Of 16 films with (100) faces, which reaches an ionisation energy of 4.832 eV, within 0.100 eV? Calculations with PBE in Quantum ESPRESSO answer this, one candidate at a time. Values of the band gap, taken from earlier calculations, are listed for all candidates.

```
candidate       crystal structure    film  band gap (eV)
SrZrO3(100)                  Pnma   8.8 Å          3.562
BaSrZr2O6(100)              I-42m   8.8 Å          3.583
Si2GeC(100)                Pmn2_1   3.4 Å          0.805
ZrO2(100)                I4_1/amd   4.0 Å          4.027
SnPb4Se5(100)              I4/mmm   4.4 Å          1.378
Al2AsP(100)                 P-4m2  17.9 Å          1.000
Si2CN4(100)                  Aea2   5.5 Å          3.571
SiGeO4(100)                  Cmmm  15.3 Å          2.542
Zn5Se3S2(100)               I-4m2   6.0 Å          1.972
YClO(100)                  P4/nmm   7.8 Å          4.429
Sc5GaN6(100)                 C2/m   6.8 Å          0.669
MgCd4TeS4(100)              I-4m2   8.6 Å          1.132
CaMnO3(100)                  Pnma   5.4 Å          0.853
LiSiNO(100)                Pca2_1   7.9 Å          3.518
Pb3SeS2(100)                 Imm2   4.3 Å          1.739
Pb5Se4S(100)                 Immm   8.7 Å          1.126
```

Among films with (100) faces, those with a larger band gap have mostly had a higher ionisation energy in earlier results, and the search uses this.

First candidate: Zn5Se3S2(100). Its ionisation energy comes out as 5.737 eV. Too high. Next is a crystal with a smaller band gap: Si2GeC(100), at 0.805 eV. It gives 4.861 eV. This meets the target within the tolerance, so the search ends here with this crystal.